## The thickness of a film with (110) faces at which W (bcc) reaches the wanted density of states near the Fermi level

You wanted to know what thickness of a film with (110) faces brings the density of states near the Fermi level of W (bcc) to 0.96 states/eV per atom, give or take 0.01 states/eV per atom. I ran LDA+SOC calculations in VASP to find out. For the geometries, I used structures that had been relaxed with PBEsol beforehand. Bear in mind that the only settings available for runs are 4.5, 6.7, 8.9 and 11.2 Å.

At 8.9 Å, the starting point, the result was 0.74 states/eV per atom.
Too low, then, though from one point there's no telling which way to go. I therefore did a second run at 4.5 Å, which came out at 0.96 states/eV per atom.
That falls within the tolerance, so no further runs were needed.